For NbGe2 (P6_222), the share of Nb replaced by Ta was sought at which the density equalled 11.4 g/cm³ to within 0.2 g/cm³. All runs used r2SCAN in GPAW 26.7.0. Runs were restricted to 0, 33.3, 66.7 and 100 %.

The first run, at 33.3 %, gave 9.2 g/cm³. The first value was below the target. A probe at 0 % was made next and yielded 8.2 g/cm³. The result moved away from the target. The search switched to the other side, at 100 %, which gave 11.3 g/cm³. That value lay within the tolerance, and the search was closed.

All runs from the steps above were collected in the table below, earliest first.

| share replaced (%) | density (g/cm³) |
|---|---|
| 33.3 | 9.2 |
| 0 | 8.2 |
| 100 | 11.3 |